Search over pressure for a set density in Y2AlIn2N5 (Imm2)

PET-MAD-S 1.6 calculations in UPET 0.3.1 are used to find the pressure that gives Y2AlIn2N5 (Imm2) a density of 6.85 g/cm³. A result within 0.02 g/cm³ counts as a match. The settings that can be computed are 0, 3, 6 and 9 GPa.

The first run, at 0 GPa, gives 6.63 g/cm³. The last result was too low. The choice of the next setting follows from the fact that pressure raises the density. That setting is 3 GPa. It yields 6.74 g/cm³. A straight line through the last two runs reaches the target at about 6.0 GPa. The nearest available setting is 6 GPa. It gives 6.85 g/cm³. That is within the allowed distance from 6.85 g/cm³. The search is complete.